The aim was to find the strain along [010] under uniaxial stress that brings the volume per atom of Rb2NiTe2 (Immm) to 34.5 Å³, within a tolerance of 0.1 Å³, on the basis of PBE calculations carried out in the unnamed code. Runs can be carried out only at -2, -1, 0, +1 and +2 %, with no intermediate settings.

The first run, at 0 %, gives 34.9 Å³. With the current value too high, the choice of the next setting follows from the fact that stretching a crystal usually gives it more volume. Accordingly, -2 % is calculated next and yields 34.5 Å³. The value is within the tolerance, which ends the search.